# PdIr2 (I4/mmm): finding the strain along [001] under uniaxial stress that gives the wanted density of states near the Fermi level

The task is to find the strain along [001] under uniaxial stress that brings the density of states near the Fermi level of PdIr2 (I4/mmm) to 1.21 states/eV per atom, within 0.01 states/eV per atom. Calculations with PBE in FLEUR answer it. We restrict the search to -4.5, -3, -1.5 and 0 %, since the setup allows runs at these settings only.

The first run, at 0 %, gives 1.32 states/eV per atom. At the outermost setting the first run gives a value that is too high. The remaining candidates all lie on one side, and the next run, with -1.5 %, gives 1.29 states/eV per atom.

The last two runs define a straight line that meets the target at roughly -5.5 %. We take -4.5 %, the nearest available setting, and obtain 1.21 states/eV per atom. The value is close enough to 1.21 states/eV per atom, so no further runs follow.